We looked for a crystal among 11 films with (100) faces that contain oxygen whose surface energy is 0.408 J/m², with a tolerance of 0.050 J/m². Each candidate was calculated in turn with PBE in GPAW.

Here are the mean nearest-neighbour distances of all the candidates, as found in earlier calculations.

| candidate | crystal structure | film | mean nearest-neighbour distance (Å) |
|---|---|---|---|
| ZrHfO4(100) | Pmmn | 5.4 Å | 2.07 |
| NbCuO3(100) | C2/m | 7.6 Å | 1.85 |
| MoO2(100) | P4_2/mnm | 4.7 Å | 1.91 |
| CsNa2BO3(100) | Pmmn | 8.8 Å | 1.91 |
| YNbO4(100) | P2_1 | 10.4 Å | 1.99 |
| TiVO4(100) | I-4m2 | 3.8 Å | 1.82 |
| SiO2(100) | rutile | 12.7 Å | 1.76 |
| ZrO2(100) | Pca2_1 | 10.6 Å | 2.02 |
| HfGeO4(100) | Cmmm | 13.1 Å | 1.93 |
| InCu3O2(100) | P2 | 13.7 Å | 1.94 |
| W4BO(100) | I-4m2 | 6.5 Å | 2.14 |

Earlier results for films with (100) faces that contain oxygen show that those with a larger mean nearest-neighbour distance mostly have a higher surface energy. We used this to guide which candidate to try. First we calculated YNbO4(100): 0.837 J/m². The value is above the target, so we picked MoO2(100), which has a smaller mean nearest-neighbour distance (1.91 Å). Its result is 1.158 J/m². The result for MoO2(100) is further from the target than before, which the rule of thumb did not predict. The mean nearest-neighbour distance is only part of the story, and the search goes on. Since we are above the target, we move to a smaller mean nearest-neighbour distance and try TiVO4(100), with a mean nearest-neighbour distance of 1.82 Å. This gives 0.405 J/m². That is close enough, so this is the one.